Finding the biaxial strain in the (0001) plane that gives GaIn3SbAs3 (R3m) a chosen volume per atom

This example asks at which biaxial strain in the (0001) plane the volume per atom of GaIn3SbAs3 (R3m) equals 29.719 Å³, to within 0.040 Å³. We answer it by calculations in VASP with PBE. Calculations are available only at the following settings: -1, -0.5, 0, +0.5 and +1 %.

A first run at -1 % yields 29.305 Å³. The value so far is too low. Since stretching a crystal usually gives it more volume, the next setting should lie on the side this indicates, so we try 0 %. It gives 29.742 Å³. That is close enough to 29.719 Å³, and the search stops after two runs. If we interpolate between the runs, exactly 29.719 Å³ corresponds to about -0.053 %.